Using r2SCAN in the unnamed plane-wave code, runs on Sr2TiNbO6 (P4/mmm) are made at several values of biaxial strain in the (001) plane until the volume per atom comes to 12.31 Å³, within 0.06 Å³. Calculations could be carried out only at the following settings: -3, -1.5, 0, +1.5 and +3 %.

The initial run at 0 % returned 12.57 Å³.
It is known that stretching a crystal usually gives it more volume. As the present value is too high, the search moved to -3 %, which gave 12.03 Å³.
According to a linear estimate based on the last two runs, the target lies at about -1.4 %. The nearest possible setting is -1.5 %, and it gave 12.29 Å³.
The target is thus met within the tolerance, and the search concludes.